The aim is the thickness of a film with (110) faces giving AlN (zinc blende) a mean nearest-neighbour distance of 1.8474 Å, within 0.0030 Å, found by r2SCAN calculations in VASP. Values exist only at 6.2, 10.8, 15.5 and 20.1 Å, with no intermediate settings.

At 20.1 Å the result is 1.8678 Å. With the first run at the end of the range already too high, the remaining candidates lie on one side. Of these, 15.5 Å comes next and gives 1.8608 Å. Going further in the same direction, the run at 10.8 Å gives 1.8491 Å. The target of 1.8474 Å is thus met within the tolerance.